Sequential PET-OMat-S calculations in UPET are used to identify, among 10 crystals of three elements, a crystal with an isotopically pure lattice thermal conductivity at 300 K of 19.3 W/(m K) within 1.0 W/(m K).

The Debye temperature of the candidates, known from previous calculations, is listed below.

| candidate | elastic Debye temperature (K) |
|---|---|
| Ga2InN3 (I-4m2) | 514 |
| Ga6AsN5 (P31m) | 529 |
| VRuSb (half-Heusler) | 274 |
| GaIn2As3 (I-4m2) | 251 |
| Al6Sb5P (Pmm2) | 301 |
| MgSiO3 (R-3) | 898 |
| SiGe2Pb3 (P3m1) | 195 |
| Al2InP3 (P3m1) | 415 |
| Ga6SbP5 (P3m1) | 361 |
| GaAlAs2 (R3m) | 348 |

Among crystals of three elements, previous calculations indicate that those with a higher Debye temperature mostly have a higher isotopically pure lattice thermal conductivity at 300 K, which is used to select the next candidate.

Initial candidate: Ga2InN3, with 85.3 W/(m K). The next candidate, GaIn2As3, has a lower Debye temperature of 251 K, chosen because the last result was too high. Its result is 13.4 W/(m K). Assuming a straight line through the last two results, the target lies at a Debye temperature of about 273 K. VRuSb (274 K) is closest and yields 13.0 W/(m K). The rule of thumb fails for VRuSb, showing that Debye temperature is an incomplete guide. Further candidates are evaluated. Since the result is too low, we chose Al6Sb5P, whose Debye temperature is higher at 301 K, and obtained 19.6 W/(m K). As this result lies within tolerance of the target value, this crystal is the one sought.